Using Quantum ESPRESSO at the LDA level, we calculate the formation energy of 12 crystals of space group C2/m one at a time until a value of -3.09 eV/atom, within 0.10 eV/atom, is found.

For each candidate, the mean atomic mass is available in advance and is shown below.

\begin{tabular}{lr}
\hline
candidate & mean atomic mass (u) \\
\hline
BaMg2SbAs & 76.5 \\
Sc2InN3 & 41.1 \\
SiGe4 & 63.7 \\
AlInCu2O4 & 41.6 \\
Al2O3 & 20.4 \\
Li2TaVN4 & 37.7 \\
Sc2AlN3 & 26.5 \\
Ba8Bi4NF & 140.5 \\
K3La2YTe6 & 104.1 \\
K2ICl & 60.1 \\
Co3Pd4 & 86.1 \\
Ta3WC4 & 96.8 \\
\hline
\end{tabular}

Previous results for crystals of space group C2/m reveal a positive correlation: those with a higher mean atomic mass mostly exhibit a higher formation energy. This informs the order of evaluation.

The initial calculation, for K3La2YTe6, returns a formation energy of -1.45 eV/atom.

With the value too high, a lower mean atomic mass is sought, and AlInCu2O4 (41.6 u) is selected. It returns -1.82 eV/atom.

The result is above the target, so Al2O3, with a lower mean atomic mass of 20.4 u, is calculated next and gives -3.38 eV/atom.

A linear estimate from the last two results suggests that the target corresponds to a mean atomic mass near 24.3 u. The nearest remaining candidate is Sc2AlN3, with 26.5 u, which yields -2.00 eV/atom.

On the basis of the results obtained and the rule guiding the search, the sought crystal is expected to have a mean atomic mass between 20.4 u and 26.5 u. None of the remaining untested candidates falls within this interval, and the search therefore ends without a match after four runs. The closest result was obtained for Al2O3, at -3.38 eV/atom.